The aim is to find the pressure at which Rb2S (antifluorite) has a bulk modulus of 40.6 GPa, to within 2.0 GPa. Calculations were performed with PBEsol using Quantum ESPRESSO. Results exist for the settings 0, 2, 4, 6 and 8 GPa only. Intermediate settings were not computed.

Starting at 4 GPa, the value obtained is 34.0 GPa.
The value is too low, and a single point does not indicate the direction of change. A second run at 6 GPa gives 41.5 GPa.
The result is close enough to 40.6 GPa, so no further runs are needed. The search took two runs.